This section follows a search for the share of Se replaced by Te that brings the band gap of In6Se5S (Cm) to 0.58 eV, with a tolerance of 0.02 eV, based on PBE+D3(BJ) runs in GPAW 26.7.0. Runs are available at 0, 40, 60, 80 and 100 % and at no other settings, which means the setting in question can only be one of these.

A first calculation at 40 % yields 0.61 eV. As the result is too high and the direction of change is not yet known, the next run is placed at 0 %, which yields 0.62 eV. That step led in the wrong direction, and a run on the opposite side, at 60 %, yields 0.57 eV. This lies within the tolerance, so the search ends here after three runs. By interpolation between the runs, exactly 0.58 eV would fall at about 55.0 %.